The target is a volume per atom of 11.396 Å³ for MnFe2Ni9 (P-3m1), with a tolerance of 0.010 Å³, and the setting to be varied is the strain along [11-20] under uniaxial stress. The calculations are done with MEAM in LAMMPS. Runs can be carried out only at -1.5, 0, +1.5 and +3 %, so the answer has to be found among these settings.

The first calculation, at 0 %, gives 11.261 Å³. Stretching a crystal usually gives it more volume, as is known from physics. With the current value too low, this fixes the side on which the next setting lies, and +3 % was therefore run. Its result was 11.394 Å³. This result lies close enough to the target, so no further runs are needed.